**Searching among films with (11-20) faces for a chosen electron affinity**

We look for a crystal with an electron affinity of 4.77 eV, within 0.05 eV, among 10 films with (11-20) faces. Each candidate is calculated separately with LDA, using CP2K. The geometries of the crystals come from an earlier relaxation with PBEsol.

Earlier calculations provide the band gap for every candidate. These values are collected in the following table.

| candidate | crystal structure | film | band gap (eV) |
|---|---|---|---|
| CdTe(11-20) | wurtzite | 11.5 Å | 1.5 |
| SiGe3(11-20) | P3m1 | 5.9 Å, H-capped | 2.0 |
| GaInP2(11-20) | R3m | 6.0 Å | 0.4 |
| In2PN(11-20) | P3m1 | 5.7 Å | 0.5 |
| GaInSbAs(11-20) | P3m1 | 6.4 Å | 0.4 |
| ZnCd3Se4(11-20) | P3m1 | 4.2 Å | 2.3 |
| InSb(11-20) | wurtzite | 4.6 Å | 1.3 |
| GaInCu2O4(11-20) | P-3m1 | 4.7 Å | 0.3 |
| InCuO2(11-20) | P6_3/mmc | 6.6 Å | 0.3 |
| MgPbO3(11-20) | R3c | 10.8 Å | 0.7 |

In earlier results for films with (11-20) faces, candidates with a larger band gap have mostly had a smaller electron affinity. This is used here to narrow the choice. For GaInSbAs(11-20), the first candidate, the result is 4.68 eV. The value is below the target. The next candidate therefore has a smaller band gap: GaInCu2O4(11-20), at 0.3 eV, gives 4.78 eV. Its result matches the target of 4.77 eV within the tolerance, so the search stops after two runs with this crystal.